Which of 10 crystals that contain selenium has an effective electron mass of 0.569 mₑ, within a tolerance of 0.020 mₑ? To answer this, the effective electron mass is computed for each candidate in turn with r2SCAN+D3(BJ) in VASP 6.6.1. The minimum direct gaps of the candidates are known from previous calculations and are given below.

```
candidate    structure  minimum direct gap (eV)
ZrSn2Se3S3          Cm                     1.02
Mo2Se3S           P3m1                     1.21
WMo3Se2S6         Pmm2                     1.41
WMo3Se2S6         Imm2                     1.19
In4TeSeS2           Cm                     1.00
LiGeBSe4           I-4                     2.58
AlPSe4            I222                     1.81
MoSe2              R3m                     1.56
Bi6Te3Se4S2        P-1                     1.17
BiSbTeSe2         P2/m                     0.74
```

Earlier results for crystals that contain selenium show that those with a larger minimum direct gap mostly have a larger effective electron mass, and this tendency guides the choice of candidates.

Starting with Bi6Te3Se4S2, the calculated effective electron mass amounts to 0.166 mₑ. This result is too low, so a crystal with a larger minimum direct gap is taken next: AlPSe4, whose minimum direct gap is 1.81 eV. It gives 0.725 mₑ. According to a straight line through the two most recent results, the target corresponds to a minimum direct gap of about 1.63 eV. The candidate closest to this value is MoSe2, with 1.56 eV, and it produces 0.613 mₑ. A straight line through the last two results places the target at a minimum direct gap of about 1.46 eV. Among the remaining candidates, WMo3Se2S6 (Pmm2) comes nearest, with 1.41 eV, and gives 0.556 mₑ. Accordingly, this is the crystal sought, and no further candidates need to be examined.